The search looked for a band gap of 0.248 eV, within 0.030 eV, among 8 crystals with the half-Heusler structure that contain bismuth. Each candidate was calculated in turn in GPAW at the r2SCAN level. Below, each candidate is listed with its volume per atom, taken from earlier calculations.

\begin{tabular}{lr}
\hline
candidate & volume per atom (Å³) \\
\hline
ScNiBi & 19.957 \\
LuPtBi & 24.227 \\
NbFeBi & 18.467 \\
TiCoBi & 17.873 \\
YPdBi & 24.925 \\
MgNiBi & 19.852 \\
CeCuBi & 25.301 \\
LiCdBi & 26.837 \\
\hline
\end{tabular}

The choice of candidates followed earlier results for crystals with the half-Heusler structure that contain bismuth, in which a larger volume per atom mostly came with a smaller band gap.

1. LiCdBi was calculated first. Its band gap was 0.000 eV.
2. To raise the value, YPdBi was calculated next, its volume per atom being 24.925 Å³ and thus smaller. The result was 0.206 eV.
3. Drawing a straight line through the previous two results pointed to a volume per atom of about 24.535 Å³. Among those left, LuPtBi (24.227 Å³) was closest. Its result was 0.000 eV.
4. Against expectation, LuPtBi moved the result away from the target, showing that the volume per atom did not settle the matter. To raise the value, ScNiBi was calculated next, its volume per atom being 19.957 Å³ and thus smaller. The result was 0.268 eV.

This was the crystal sought, and the search ended after four runs.